## Finding the strain along [0001] under uniaxial stress that gives LiMg2 (P6_3/mmc) a chosen mean nearest-neighbour distance

Using PBE in GPAW, we vary the strain along [0001] under uniaxial stress for LiMg2 (P6_3/mmc) until its mean nearest-neighbour distance comes to 3.02 Å, within 0.01 Å. We can run the calculations at -2, -1, 0, +1 and +2 %, and at no other settings.

Starting at 0 %, we get 3.06 Å.

The value so far is too high. Since stretching a crystal usually moves its atoms apart, the next run uses -1 %, which gives 3.04 Å.

From the last two runs, a linear estimate places the target at about -2.0 %. At -2 %, the nearest available setting, we obtain 3.02 Å.

That is close enough to the target of 3.02 Å, and the search stops.